# Finding the thickness of a hydrogen-capped film with (10-11) faces that gives Si (R-3) a chosen ionisation energy

The ionisation energy of Si (R-3) is to be brought to 5.0 eV, within 0.1 eV, by choosing the thickness of a hydrogen-capped film with (10-11) faces. LAK calculations in VASP 6.6.1 are used. The crystal structures had been relaxed with PBE before these calculations. Runs can be made at 5.8, 10.5, 15.1 and 19.8 Å only.

The first run, at 15.1 Å, gives 4.4 eV. This lies below the target. To find the direction, a run at 10.5 Å follows. It yields 4.6 eV. The last run came closer without reaching the target. The search continues to 5.8 Å. This yields 4.9 eV. This is within the tolerance, and the search ended.